At which biaxial strain in the (001) plane does the band gap of NaLaTi2O6 (I-42m) reach 1.85 eV within 0.01 eV? Determined by calculations with PBEsol in CP2K 2026.2. The available settings are limited to -2.4, -1.2, 0, +1.2 and +2.4 %.

First run at 0 % gives 2.01 eV. The result is too high, but a single run does not give the direction. At -1.2 %: 2.09 eV. A straight line through the last two runs reaches the target at about +2.4 %. The nearest available setting, +2.4 %, gives 1.85 eV. That matches 1.85 eV within tolerance, and the search stops here, after three runs.